## Dependence of the volume per atom of HfTiO4 (I-4m2) on pressure

Target: a volume per atom of 12.25 Å³ ± 0.03 Å³ for HfTiO4 (I-4m2). Setting varied: pressure. Method: PBEsol in VASP. Runs are available only at 0, 2.5, 5 and 10 GPa.

We begin at 2.5 GPa and obtain 12.40 Å³.

The last result is too high. Given that pressure lowers the volume per atom, the search continues with 5 GPa. The result there is 12.25 Å³. The search is complete after two runs, since this value is within the tolerance.